The question is which of 10 crystals that contain carbon has a formation energy of -0.715 eV/atom, within 0.040 eV/atom. The formation energy is calculated with PBE in the unnamed code, for one candidate at a time. The following table collects known values. It lists the volume per atom of each candidate, as found in earlier calculations.

```
candidate   structure  volume per atom (Å³)
Si4Ge4SnC        Imm2                 20.64
TaNbCN           Pmm2                 11.24
HfTa2C3        I4/mmm                 11.60
TaNbC           P-3m1                 14.08
Ti6WMoC2N2         C2                 12.88
Si8GeSnC2          Cm                 17.81
Ta3Mo2C5         Immm                 10.90
Ti3WC4           R-3m                 10.23
TaNb6C7          R-3m                 11.27
LaC2           I4/mmm                 17.11
```

Earlier work on crystals that contain carbon gives a rule. A larger volume per atom mostly means a higher formation energy. The search follows this rule.

Ta3Mo2C5 is the first candidate. Its formation energy is -0.353 eV/atom.

The result is too high. The next candidate is Ti3WC4, with a smaller volume per atom of 10.23 Å³. It gives -0.702 eV/atom.

This is the crystal that was looked for. The search ends here.